Crystals of space group R-3m: search by lattice parameter a

We search 8 crystals of space group R-3m for one with a lattice parameter a of 3.76 Å, within 0.04 Å, and calculate each candidate in turn with r2SCAN+rVV10 in the unnamed code. Below, each candidate comes with its known mean atomic mass.

| candidate | mean atomic mass (u) |
|---|---|
| NiCl2 | 43.2 |
| Y2C | 63.3 |
| Bi2Te2Se | 150.4 |
| CoCl2 | 43.3 |
| Bi | 209.0 |
| As | 74.9 |
| Sb | 121.8 |
| PbI2 | 153.7 |

The choice of candidates follows earlier results for crystals of space group R-3m, in which those with a higher mean atomic mass mostly show a larger lattice parameter a. Our first calculation, for Bi2Te2Se, yields 4.30 Å. Too high, so we pick As, with a lower mean atomic mass of 74.9 u, and get 3.76 Å. This is the crystal we look for, and no further candidates are needed.